### Screening crystals of space group C2/m for a target minimum direct gap

Among 15 crystals of space group C2/m, a crystal is sought whose minimum direct gap equals 4.8 eV to within 0.2 eV. Candidates are calculated one after the other with PBE+D3(BJ) in CP2K. The crystal structures used here had previously been relaxed with PBE.

For all candidates, the mean atomic mass is available beforehand. The values are as follows.

```
candidate   mean atomic mass (u)
AgAu3S2                   127.15
Mg2As2O7                   28.22
ZnGa4CdO8                  41.76
Ga2O3                      37.49
Mg6ZnSnSe8                 60.11
Li2Al3AgO6                 24.89
Mg2ZnO3                    27.00
Na4CuAuP2                  51.80
Mg3ZnO4                    25.29
MgSiO3                     20.08
AlGaCu2O4                  35.97
Mg3Zn2O5                   28.37
Al2O3                      20.39
RbAu3S2                   123.42
Ag2IBr                    105.64
```

For crystals of space group C2/m, earlier results indicate that the minimum direct gap is mostly smaller where the mean atomic mass is higher. The choice of the next candidate follows this.

The search begins with Mg6ZnSnSe8, which gives 1.4 eV.

With the value too low, Al2O3 is chosen next for its lower mean atomic mass of 20.39 u. Its result is 4.8 eV.

This identifies the crystal sought, after two runs.